### Locating a wanted Grüneisen parameter among crystals that contain niobium

The task is to find, among 13 crystals that contain niobium, the one with a Grüneisen parameter of 0.78 within 0.03. Calculations with PBEsol in Quantum ESPRESSO treat the candidates one by one. Earlier calculations provide the bulk modulus of every candidate. The table shows these values.

```
candidate          bulk modulus (GPa)
NbCu3Te4 (P-43m)                36.58
KNbO2 (P6_3/mmc)               153.45
NbAsP (Cm)                     152.02
NbN (WC type)                  338.36
NaNbS2 (P6_3/mmc)               82.97
LiNbO3 (R3c)                   114.64
HfNb3C4 (Pm-3m)                304.79
Nb3Ir (Pm-3n)                  239.58
NbAl3 (I4/mmm)                 133.92
NbAlO4 (C2/c)                  234.77
NbH2 (fluorite)                192.71
ZrNb3C4 (Pm-3m)                299.35
NbW (Fd-3m)                    253.94
```

The search relies on a trend from earlier results for crystals that contain niobium: where the bulk modulus is higher, the Grüneisen parameter is mostly larger as well.

Starting with ZrNb3C4, the search obtains 1.83.

The value is too high, so NbCu3Te4, with a lower bulk modulus of 36.58 GPa, comes next and gives 0.78.

The crystal therefore fits the target, which ends the search.